We want the lattice parameter b of Si7Ge (Amm2) to be 7.6071 Å, within 0.0070 Å. The question is which pressure gives this. Calculations with PBEsol in VASP answer it. The allowed settings are 0, 1.5, 3, 4.5 and 6 GPa. We cannot run a calculation at any other setting.

First, a run at 0 GPa. This gives 7.7239 Å. The value so far is too high. We know that pressure usually shortens the lattice parameters. So the next setting is 3 GPa, on the side this points to. It gives 7.6450 Å. Fit a straight line to the last two points. The target falls at about 4.4 GPa. So the next run is at 4.5 GPa. It gives 7.6092 Å. The result lies within the tolerance. We are done after three runs.

All runs so far are collected in the following table, in order.

| pressure (GPa) | b (Å) |
|---|---|
| 0 | 7.7239 |
| 3 | 7.6450 |
| 4.5 | 7.6092 |